MgSiAsP (R3m): reaching a target Fermi velocity by varying the biaxial strain in the (0001) plane

The question here is at which biaxial strain in the (0001) plane the Fermi velocity of MgSiAsP (R3m) comes to 3.5 ×10⁵ m/s, to within 0.1 ×10⁵ m/s. Calculations with PBEsol in VASP 6.6.1 are used to find it. We are restricted here to a fixed set of settings, namely -3, -1.5, 0, +1.5 and +3 %.

We start with +3 % and obtain 3.0 ×10⁵ m/s. Since the first run sat at an extreme setting and gave too low a value, only one direction is left to search. The next run used 0 %. It gave 3.5 ×10⁵ m/s. With this, the target of 3.5 ×10⁵ m/s is met within the tolerance, and we stop.